## A wanted mean nearest-neighbour distance for OsP2 (Pnnm), reached by changing the thickness of a film with (010) faces

At which thickness of a film with (010) faces does the mean nearest-neighbour distance of OsP2 (Pnnm) come to 2.2464 Å? The tolerance is 0.0010 Å. Runs are done with PET-MAD-S 1.6 in UPET 0.3.1. The choice is limited to 5.9, 8.8, 11.8 and 14.7 Å. Runs at other settings are not possible.

Run 1, at 8.8 Å: 2.2565 Å. The value lies above the target. A second run at 14.7 Å should show the direction. It gives 2.2653 Å.

The last step went the wrong way. The next run is at 5.9 Å, on the other side. It gives 2.2461 Å. This is close enough. The search is complete after three runs.